The goal is a volume per atom of 14.07 Å³ for TiBe (CsCl type), within 0.09 Å³. We vary the share of Be replaced by Ru and calculate with PET-OMAD-S in UPET 0.3.1. Calculations are available only at 0, 25, 50, 75 and 100 %.

We start at 25 %. This gives 13.01 Å³. This is too low. One run does not show which way to go. A second run at 50 % gives 13.51 Å³. A linear estimate from the last two runs gives about 78 %. We run at 75 %, the closest setting, and obtain 13.85 Å³. Drawing a straight line through the last two results points to about 91 %. At the nearest setting, 100 %, the result is 14.10 Å³. The result lies within the tolerance. The search ends after four runs.